Among 13 crystals of four elements, the aim is a minimum direct gap of 3.882 eV (tolerance 0.100 eV). Candidates are calculated one by one using RPBE in SIESTA. Prior relaxation of the structures used PBE. The mean atomic mass of each candidate is already known and listed below.

```
candidate,structure,mean atomic mass (u)
ScTaSi2O8,I-4,34.17
Y9Sc2InN12,C2/m,48.87
ScNbPb2O6,Amm2,64.83
Mg2Cd2HgSe5,P3m1,86.89
Al3GaIn2N6,P31m,38.70
Ba2ScNbO6,Amm2,50.85
ZrHfGe2O8,Pm,45.25
SiGeN2O,Cm,28.95
Al2Ga4As3P3,P3m1,54.21
Zr2HfTiO8,Cm,44.73
La2YTaO7,Cmmm,59.97
Sc2TiSiO7,Cm,25.26
Ca2LaTaO6,I4/m,49.60
```

Prior data on crystals of four elements link a higher mean atomic mass with a smaller minimum direct gap in most cases. This relation directs the search.

First, ScTaSi2O8 is calculated, yielding 3.548 eV.

Too low: the next candidate needs a lower mean atomic mass. SiGeN2O, at 28.95 u, yields 3.901 eV.

This is the crystal sought, and the search ends after two runs.